Selecting, from crystals that contain phosphorus, a crystal of given effective hole mass

This section searches 9 crystals that contain phosphorus for one whose effective hole mass equals 0.199 mₑ, allowing a deviation of 0.010 mₑ. Each candidate is calculated separately in FLEUR MaX-R8.1 with WC. The crystal structures used in these calculations had previously been relaxed with PBEsol.

For each candidate, the minimum direct gap has been determined in previous calculations, as summarised in the table below.

```json
[
  {"candidate": "AlGa2As2P (I-4m2)", "minimum direct gap (eV)": 1.22},
  {"candidate": "AlGaInP3 (Imm2)", "minimum direct gap (eV)": 1.40},
  {"candidate": "Ga2BP3 (P3m1)", "minimum direct gap (eV)": 0.87},
  {"candidate": "Ca2PBr (R-3m)", "minimum direct gap (eV)": 1.71},
  {"candidate": "AlGa2Sb2P (I-4m2)", "minimum direct gap (eV)": 0.49},
  {"candidate": "Al3AsP2 (P3m1)", "minimum direct gap (eV)": 2.34},
  {"candidate": "Al2AsP (R3m)", "minimum direct gap (eV)": 2.13},
  {"candidate": "AlGaInP3 (P3m1)", "minimum direct gap (eV)": 1.03},
  {"candidate": "AlBP2 (P3m1)", "minimum direct gap (eV)": 1.22}
]
```

For crystals that contain phosphorus, previous results suggest that the minimum direct gap and the effective hole mass tend to rise together: those with a larger minimum direct gap mostly have a larger effective hole mass. This serves as a guide in the present search. As the first candidate, AlBP2 is calculated, yielding an effective hole mass of 0.411 mₑ. Since the result exceeds the target, the next candidate is chosen with a smaller minimum direct gap. This is Ga2BP3, with a minimum direct gap of 0.87 eV, and its calculation yields 0.240 mₑ. This value is too high, so a crystal with a smaller minimum direct gap is considered next: AlGa2Sb2P, whose minimum direct gap is 0.49 eV. It gives 0.107 mₑ. None of the untried candidates has a minimum direct gap between 0.49 eV and 0.87 eV, which is the range that the results and the guiding rule indicate for the wanted crystal. The search is therefore closed without a result. The nearest value obtained was 0.240 mₑ, for Ga2BP3.